**Locating a chosen band gap within crystals of space group P3m1**

The aim of this search is a band gap of 1.51 eV within 0.08 eV among 13 crystals of space group P3m1. The band gap of each candidate was calculated individually with PBE+D3(BJ) in CP2K 2026.2. The structures used here are those obtained from an earlier relaxation with PBE.

For all candidates, the mean atomic mass is known beforehand. The values are listed below.

```
candidate   mean atomic mass (u)
ZnS                        48.72
Zn3SeS2                    56.54
Si7PbC8                    31.24
SiPbC2                     64.83
Cd2Hg2SeS3                100.14
Zn6SeS5                    52.63
InAgTeO                    91.57
Al2AsP                     39.96
Cd3SeS2                    80.05
Hg3SeS2                   124.14
Mg2Cd4Se5S                 77.10
Cd8Te3SeS4                 93.08
LaLuO3                     72.38
```

For crystals of space group P3m1, earlier calculations show that the band gap mostly falls as the mean atomic mass rises: a higher mean atomic mass usually comes with a smaller band gap. This guided my choice.

The band gap of InAgTeO, the first candidate, is 0.00 eV. The value is below the target. Moving to a lower mean atomic mass, I calculated Zn3SeS2, whose mean atomic mass is 56.54 u, and found 1.31 eV. Drawing a straight line through the two most recent results gives a mean atomic mass of roughly 51.19 u. I therefore calculated Zn6SeS5 (52.63 u), the nearest candidate left, and obtained 1.46 eV. The search therefore ends here, with this crystal as the one sought.